Goal: which of 13 crystals that contain cadmium has a minimum direct gap of 1.7 eV, within 0.1 eV? Minimum direct gap calculated one candidate at a time, with HSE06@PBE in GPAW. Structures were relaxed beforehand with a different method, PBE.

Known mean atomic mass for each candidate:

| candidate | structure | mean atomic mass (u) |
|---|---|---|
| Cd4SeS3 | Cm | 78.10 |
| Al2CdTe4 | spinel | 96.68 |
| Ga2CdS4 | I-4 | 54.30 |
| Be3CdO4 | I-42m | 25.43 |
| RbKCd2F6 | Fm-3m | 46.34 |
| ZnAl4CdO8 | F-43m | 29.55 |
| ZnCd2S3 | I-4m2 | 64.40 |
| Zn2CdO3 | I-4m2 | 48.53 |
| MgCdTe2 | P-4m2 | 97.98 |
| HfCdO3 | R32 | 67.78 |
| CdP | Pbca | 71.69 |
| CdPbSe2 | R3m | 119.39 |
| Cd2Sb2O7 | Fd-3m | 52.76 |

For crystals that contain cadmium, a higher mean atomic mass mostly goes with a smaller minimum direct gap. That is from earlier results. We use it to pick the next candidate.

Be3CdO4 first. Result: 4.6 eV.

The value is too high. With a higher mean atomic mass of 78.10 u, Cd4SeS3 is next and gives 1.7 eV.

That matches the target of 1.7 eV. This is the crystal we looked for.